We search 10 crystals that contain sulfur for a band gap of 0.63 eV within 0.10 eV, calculating each candidate separately with r2SCAN+rVV10 in VASP. The following table gives the known mean atomic mass for all candidates.

```
candidate     structure  mean atomic mass (u)
Li2S       antifluorite                    15
LaAgS2         I4_1/amd                    78
PbS           rock salt                   120
ZnS            P6_3/mmc                    49
WS2            P6_3/mmc                    83
Mg2CdS3            Immm                    43
PtS2          CdI2 type                    86
MgS         zinc blende                    28
WS2           CdI2 type                    83
SnS2          CdI2 type                    61
```

The search draws on a trend from earlier results: crystals that contain sulfur with a higher mean atomic mass mostly have a smaller band gap. We start with LaAgS2, whose band gap comes out as 1.33 eV. To bring the value down, the next candidate is PtS2, with a higher mean atomic mass of 86 u. It gives 0.97 eV. Since the value is too high, we move to a higher mean atomic mass and calculate PbS (120 u), which yields 0.59 eV. This crystal meets the target, and the search ends.